The search covers 12 crystals of space group P3m1 and looks for a transverse speed of sound of 3.7 km/s ± 0.1 km/s. Each candidate gets its own PBEsol calculation in the unnamed plane-wave code. For every candidate, the mean atomic mass is known in advance:

```
candidate,mean atomic mass (u)
AlGa2In3N6,49.6
InCuAuSb,124.3
ZrMo2CN2,53.9
Zn6Se5S,68.3
InAuPd2,131.2
AlGa2In3P6,58.1
In6SbAs4P,95.1
AlGa2In3As6,80.0
Y2GaN3,48.3
Nb3VCN3,48.0
ZrHf2TaN4,85.6
MgCu3Se2S2,54.6
```

Among crystals of space group P3m1, earlier results show that a higher mean atomic mass mostly goes with a lower transverse speed of sound. This guides the choice.

The first calculation treats Nb3VCN3 and yields 5.1 km/s.

Since the value is too high, we choose ZrHf2TaN4, whose mean atomic mass is higher at 85.6 u. Its result is 3.7 km/s.

This crystal meets the target of 3.7 km/s. The search ends after two runs.